Question: which of 14 crystals of two elements has a band gap of 10.08 eV, within 0.30 eV? The band gap is calculated with B3LYP in the unnamed code, one candidate at a time. The mean atomic mass of each candidate is already known:

```json
[
  {"candidate": "InN (zinc blende)", "mean atomic mass (u)": 64.41},
  {"candidate": "LaBr3 (P6_3/m)", "mean atomic mass (u)": 94.66},
  {"candidate": "BeO (wurtzite)", "mean atomic mass (u)": 12.51},
  {"candidate": "LiI (rock salt)", "mean atomic mass (u)": 66.92},
  {"candidate": "GaN (zinc blende)", "mean atomic mass (u)": 41.87},
  {"candidate": "InN (wurtzite)", "mean atomic mass (u)": 64.41},
  {"candidate": "Na2O (antifluorite)", "mean atomic mass (u)": 20.66},
  {"candidate": "SrF2 (fluorite)", "mean atomic mass (u)": 41.87},
  {"candidate": "TlI (CsCl type)", "mean atomic mass (u)": 165.64},
  {"candidate": "TeO2 (P2_12_12_1)", "mean atomic mass (u)": 53.20},
  {"candidate": "NiF2 (rutile)", "mean atomic mass (u)": 32.23},
  {"candidate": "Rb2S (antifluorite)", "mean atomic mass (u)": 67.67},
  {"candidate": "ZnF2 (rutile)", "mean atomic mass (u)": 34.46},
  {"candidate": "SiO2 (P4_12_12)", "mean atomic mass (u)": 20.03}
]
```

For crystals of two elements, a higher mean atomic mass has mostly gone with a smaller band gap in earlier results, and the choice follows this.

Starting with NiF2, the calculation gives 5.15 eV.

Too low, so next a crystal with a lower mean atomic mass: BeO, at 12.51 u. It gives 10.07 eV.

With this result the target 10.08 eV is met, and this crystal is the answer.